This section searches 14 crystals that contain fluorine for one whose minimum direct gap is 2.85 eV, within 0.30 eV. Each candidate is calculated in turn with B3LYP in VASP 6.6.1. The crystal structures had been relaxed with r2SCAN before these calculations.

The mean atomic mass of each candidate is already known and is listed below.

```
candidate         mean atomic mass (u)
Ag5I4F (I4/mmm)                    107
KInF4 (I-4m2)                       38
Rb2KAsF6 (Fm-3m)                    40
Ag5Cl4F (I4/mmm)                    70
Ag5Br4F (I4/mmm)                    88
KAlF4 (I-4m2)                       24
CaCdPF (P4/nmm)                     51
BaCdPF (P4/nmm)                     75
Rb2KAlF6 (Fm-3m)                    35
TiSnF6 (Fm-3m)                      35
RbO3F (R3m)                         30
KGaF4 (I-4m2)                       31
Rb2KScF6 (Fm-3m)                    37
KScF4 (I-4m2)                       27
```

Since earlier results for crystals that contain fluorine show that those with a higher mean atomic mass mostly have a smaller minimum direct gap, the mean atomic mass of each candidate offered a guide to where its minimum direct gap would lie.

The first candidate is KAlF4, and its minimum direct gap comes out as 9.09 eV. This is above the target, and Ag5Br4F is chosen next for its higher mean atomic mass of 88 u. It yields 2.66 eV. The search ends here, as this crystal is the one that was looked for.